Target minimum direct gap of MoSeS (P-3m1): determination of the number of layers

Target: a minimum direct gap of 2.31 eV for MoSeS (P-3m1), within 0.01 eV, set by number of layers. Runs use HSE06@PBE in GPAW. Geometries come from a prior relaxation with PBE+D3(BJ). Settings other than 1, 2, 3 and 5 layers are not available.

At 5 layers, the first result is 2.22 eV. The first run sat at one end of the settings and fell short of the target. Only one side is left to search, so 2 layers comes next, with 2.24 eV. Moving further in the same direction, a run at 1 layer gives 2.31 eV. The target 2.31 eV is met within the tolerance, which ends the search after three runs.